The exercise asked which of 15 films that contain indium had an ionisation energy of 3.71 eV, within 0.03 eV. The ionisation energy was calculated with r2SCAN in GPAW, one candidate at a time.

From earlier calculations, the band gap was available for all candidates, as shown here.

```
candidate	crystal structure	film	band gap (eV)
InI(001)	Cmcm	11.7 Å	2.05
AlIn2Sb3(100)	I-4m2	9.1 Å	1.00
Sc2InN3(10-10)	P-3m1	11.1 Å	0.44
AlIn2Sb2As(010)	Imm2	6.6 Å	0.52
InCuSe2(110)	I-42d	8.2 Å	0.90
InAs(11-20)	wurtzite	6.4 Å	1.33
AlIn2SbAs2(010)	Imm2	8.6 Å	1.00
AlIn2As3(100)	I-4m2	4.2 Å	1.89
AlInAs2(11-20)	P3m1	6.2 Å	1.20
ZnIn2Se4(101)	I-42m	5.1 Å	1.70
Al2InP3(11-20)	P3m1	6.0 Å	0.86
Al3InN4(010)	Cm	8.0 Å	1.97
In3SbAs2(100)	I-4m2	6.6 Å	0.49
Ga2InSb3(100)	I-4m2	4.4 Å	0.96
In3As2P(100)	I-4m2	6.4 Å	0.75
```

Among films that contain indium, earlier results showed that the ionisation energy was mostly higher where the band gap was larger. The search followed this trend. For the first candidate, InI(001), the calculation gave 5.49 eV. The last value exceeded the target, so Sc2InN3(10-10), with its smaller band gap of 0.44 eV, was calculated next, giving 3.72 eV. With the value inside the tolerance around the target of 3.71 eV, this crystal was the answer, found after two runs.